Search over biaxial strain in the (0001) plane for a target density of SiC (P6_3mc)

The aim is a density of 3.065 g/cm³ for SiC (P6_3mc), within 0.010 g/cm³, and the biaxial strain in the (0001) plane needed for it is determined by calculation (r2SCAN, GPAW). Only the settings -2.4, -1.2, 0, +1.2 and +2.4 % are available for the runs.

A first run was made at 0 %, giving 3.203 g/cm³. With the value so far being too high, the search is moved towards +1.2 %, because stretching a crystal usually lowers its density. This run gives 3.134 g/cm³. A straight line through the last two runs reaches the target at about +2.4 %. The nearest available setting, +2.4 %, was run next and gave 3.067 g/cm³. As the target is reached within the tolerance, the search is stopped. Three runs were made in all.